**The uniaxial stress of ZnS (zinc blende) as a function of strain along [110] under uniaxial stress**

The question here concerns ZnS (zinc blende): for what strain along [110] under uniaxial stress is its uniaxial stress equal to 0.6 GPa, within 0.1 GPa? I address it with Stillinger-Weber, as implemented in LAMMPS. Calculations are available only at the following settings: -1, -0.5, +0.5 and +1 %.

I started the search at -1 %, where the value comes out as -0.7 GPa. The value so far is too low. Since more stretching needs more tensile stress, I move to -0.5 %, which gives -0.3 GPa.

Drawing a straight line through the two most recent points, I expect the target at about +0.62 %. The nearest setting I can use is +0.5 %, giving 0.3 GPa. From the last two runs, a linear estimate puts the target at roughly +1.00 %. At +1 %, the nearest available setting, the result is 0.6 GPa. That is close enough to 0.6 GPa, and the search is complete.